**Adjustment of the volume per atom of Ga2AsN (Cm) by biaxial strain in the (001) plane**

This entry records the search for the biaxial strain in the (001) plane at which the volume per atom of Ga2AsN (Cm) reaches 16.24 Å³, within 0.02 Å³. Each run is a PBEsol calculation performed in VASP. Calculations are available only at the following settings: -1, -0.5, 0, +0.5 and +1 %.

The search begins at 0 %, where the result is 16.44 Å³.
So far the result is too high. It is known that stretching a crystal usually gives it more volume. The search therefore moves to -0.5 %, which yields 16.34 Å³.
A straight line through the last two runs reaches the target at about -1.00 %. The nearest available setting is -1 %, which gives 16.25 Å³.
This value meets the target of 16.24 Å³ within the tolerance, which concludes the search.